To determine the number of layers that gives MoSe2 (P6_3/mmc) an ionisation energy of 4.94 eV (within 0.01 eV), I performed calculations with PBE+D3(BJ) in GPAW 26.7.0. The available data are limited to the settings 1, 2, 3 and 4 layers.

A first calculation at 2 layers yields 5.05 eV. The value is above the target, and a single run does not show which way to go. A second calculation at 4 layers gives 4.94 eV. That is close enough to 4.94 eV, and the search is complete.